## The mean nearest-neighbour distance of VPb2BiO6 (P4/mmm) as a function of pressure: work so far

For VPb2BiO6 (P4/mmm), the task is to tune the pressure until the mean nearest-neighbour distance is 2.140 Å, within 0.002 Å. Each setting is calculated with SevenNet-0 in SevenNet. Only the settings 0, 3, 6 and 12 GPa are available for runs.

The first run, at 0 GPa, gives 2.152 Å. Our current value was too high. Physics helps here: pressure usually brings the atoms closer together. That fixes the side of the next setting, 6 GPa, and the run there gave 2.130 Å. Drawing a straight line through the last two results puts the target at roughly 3.3 GPa. The next run was therefore at 3 GPa, the nearest available setting, and gives 2.141 Å. The value is within the tolerance, and we stopped the search at this point, after three runs in total.